Here the aim was a mean nearest-neighbour distance of 1.81 Å, within 0.03 Å, among 11 crystals of space group Pmmm. Each candidate was calculated in turn at the r2SCAN level in VASP. Already known for all candidates, the mean atomic mass is shown below.

| candidate | mean atomic mass (u) |
|---|---|
| ZrHf3C4 | 84.3 |
| TaWO4 | 71.5 |
| W2SiGeTe8 | 124.1 |
| Ti3MoSi4 | 44.0 |
| ZnPbB4 | 52.6 |
| Nb2AlCu | 69.1 |
| Hf4AlGaPt2 | 150.1 |
| Cd4TeSeS2 | 90.0 |
| ZrHf3Se8 | 104.9 |
| WSi2GeO8 | 36.7 |
| Hf2GeSnO8 | 56.4 |

For crystals of space group Pmmm, earlier results indicate that the mean nearest-neighbour distance is mostly larger where the mean atomic mass is higher. This served as a guide in the search.

The first candidate, W2SiGeTe8, gives a mean nearest-neighbour distance of 2.69 Å. With the value above the target, we turned to Ti3MoSi4, whose mean atomic mass is lower at 44.0 u, giving 2.57 Å. Next, WSi2GeO8 was chosen for its lower mean atomic mass of 36.7 u, since the previous value was too high. It yields 1.82 Å. Accordingly, this is the crystal being sought, found after three runs.